This search looks for the biaxial strain in the (001) plane that gives Co2Ag (I4/mmm) a volume per atom of 13.04 Å³, to within 0.01 Å³. Each run is an EAM calculation in LAMMPS. The possible settings are -3.6, -2.4, -1.2 and 0 %. Values between them were not calculated.

The first run is made at 0 %. The result is 13.33 Å³. The result so far was too high. Since stretching a crystal usually gives it more volume, the next run used -1.2 %. It gave 13.25 Å³. A straight line through the last two runs reaches the target at about -4.4 %. The nearest available setting is -3.6 %. It gives 13.04 Å³. The value is within the tolerance of the target, so the search stopped.